# Thickness of a film with (100) faces and the surface energy of B3P2N (Imm2)

This search determines the thickness of a film with (100) faces that brings the surface energy of B3P2N (Imm2) to 1.141 J/m² (tolerance 0.010 J/m²). Each run is a PET-OMat-S calculation in UPET. Runs are available only at 4.5, 6, 7.5 and 9 Å.

A first calculation at 4.5 Å yields 1.354 J/m². The starting run, at the edge of the range, returned a value above the target. This leaves settings on a single side. The run with 7.5 Å follows and yields 1.144 J/m². This is within the tolerance, and the search ends.